We look for a crystal with an effective hole mass of 1.05 mₑ, allowing 0.04 mₑ. There are 8 candidates, all crystals that contain scandium. The calculations use PBE in CP2K, one candidate at a time. The crystal structures were relaxed beforehand with a different method, PBEsol.

We already have the minimum direct gap of each candidate from earlier calculations. They are listed below.

\begin{tabular}{lrr}
\hline
candidate & structure & minimum direct gap (eV) \\
\hline
Sc4ZnCdO8 & F-43m & 3.143 \\
YSc3Al2N6 & Cm & 2.599 \\
SrSc2HfO6 & Imm2 & 3.916 \\
LaScAlInO6 & I-4 & 1.976 \\
MgScGaO4 & R3m & 3.341 \\
ScIn2N3 & P-3m1 & 1.209 \\
LaScS3 & Pnma & 1.733 \\
ScHO2 & Pnma & 4.749 \\
\hline
\end{tabular}

Earlier results for crystals that contain scandium help here. In these, the effective hole mass is mostly larger when the minimum direct gap is larger. The calculation for ScIn2N3 comes first. It gives an effective hole mass of 0.41 mₑ. That is too low. So a crystal with a larger minimum direct gap is next: YSc3Al2N6, with 2.599 eV. It gives 0.66 mₑ. This is too low, so we need a larger minimum direct gap. MgScGaO4 has 3.341 eV. Its result is 1.44 mₑ. A linear estimate from the last two results gives a minimum direct gap of about 2.970 eV. The closest remaining candidate is Sc4ZnCdO8 (3.143 eV). Its result is 0.94 mₑ. Result: no crystal found. The runs so far and the search rule place the minimum direct gap between 3.143 eV and 3.341 eV. No untried candidate lies in that range. The closest value came from Sc4ZnCdO8, with 0.94 mₑ.